We ask what biaxial strain in the (001) plane brings the density of Mg2C3 (Pnnm) to 2.200 g/cm³, allowing a deviation of 0.005 g/cm³. The answer is sought through calculations with PET-OMat-S in UPET. The search is confined to the settings -2, -1, 0, +1 and +2 %, since these are the only ones at which a run can be made.

We begin at +1 %, where the calculation gives 2.159 g/cm³. It is known that stretching a crystal usually lowers its density. With the current value too low, this fixes the side on which the search must continue, and the run with 0 % returned 2.186 g/cm³. Since the last step moved towards the target without reaching it, the setting is carried on to -1 %, which yields 2.210 g/cm³. No available setting gives a result within the tolerance. The target 2.200 g/cm³ falls between the results for the neighbouring settings -1 % and 0 %, yet both remain too far from it. Of these, -1 % comes closest, at 2.210 g/cm³. Interpolating linearly between them, the target would be reached near -0.6 %.